# Picking a crystal from crystals of space group I-4 by its band gap

Which of these 9 crystals of space group I-4 has a band gap of 0.7 eV, within 0.1 eV? I calculated the band gap with LDA in VASP, one candidate at a time. The crystal structures were relaxed with PBE before these calculations. For each candidate the mean atomic mass is already known and given here.

| candidate | mean atomic mass (u) |
|---|---|
| ZrHfTi2O8 | 41.12 |
| KIn2AgTe4 | 110.88 |
| HfGe2SnO8 | 47.54 |
| KIn2AgS4 | 63.11 |
| Hg2GeSe4 | 112.81 |
| KIn2AgSe4 | 86.56 |
| AlGaIn2N4 | 47.80 |
| Mg2SiSnN4 | 31.43 |
| HfTiGe2O8 | 41.63 |

For crystals of space group I-4, earlier results point to a pattern: a higher mean atomic mass usually comes with a smaller band gap. That is what I went by here.

I began with Hg2GeSe4 and got 0.3 eV. Below the target, so I went to a lower mean atomic mass. KIn2AgTe4 (110.88 u) gives 0.3 eV. Since the result is below the target, I picked KIn2AgSe4, with a lower mean atomic mass of 86.56 u. Its result is 0.4 eV. To bring the value up I chose KIn2AgS4, with a lower mean atomic mass (63.11 u). It gives 0.7 eV. This crystal fits the target within the tolerance, and I stopped the search after four runs.